Worked exercise: using PET-MAD-S 1.6 in UPET, determine the share of Se replaced by S for which the mean nearest-neighbour distance of Zn2TeSe (P3m1) equals 2.41 Å to within 0.01 Å. Only the settings 0, 33.3, 66.7 and 100 % can be computed. Intermediate values are not available.

The first run, at 66.7 %, gives 2.44 Å. We are above the target, but with only one point we cannot say which way to move. A run at 33.3 % gives 2.46 Å.

The direction was wrong, so 100 %, on the opposite side, comes next, giving 2.42 Å. The value is now close enough to 2.41 Å, and no further runs are needed.